The aim is the share of P replaced by Se that brings the lattice parameter a of GaIn3P4 (Amm2) to 4.2255 Å within 0.0060 Å. The calculations use r2SCAN in the unnamed code. Calculations are available only at 0, 6.25, 12.5 and 25 %.

A first run at 12.5 % returns 4.1894 Å. The result lies below the target. To establish the direction, a second run at 25 % is needed, and it gives 4.2232 Å. With this, the search for 4.2255 Å is complete after two runs.